Using r2SCAN in the unnamed plane-wave code, I searched for the biaxial strain in the (110) plane at which Al2Pt (antifluorite) has a volume per atom of 17.42 Å³, within 0.01 Å³. Runs were only possible at 0, +0.8, +1.6 and +2.4 %, so the answer is limited to those points.

At 0 %, the first calculation comes out at 17.15 Å³. The value so far is too low. Since stretching a crystal usually gives it more volume, the next setting to try is +0.8 %, which gave 17.27 Å³. Based on a straight line through the previous two runs, about +1.80 % should do it. Running at +1.6 %, the nearest option, gives 17.36 Å³. The last two results, joined by a straight line, hit the target at roughly +2.13 %. So next is +2.4 %, giving 17.41 Å³. Close enough: the result is within tolerance, and four runs were needed in total.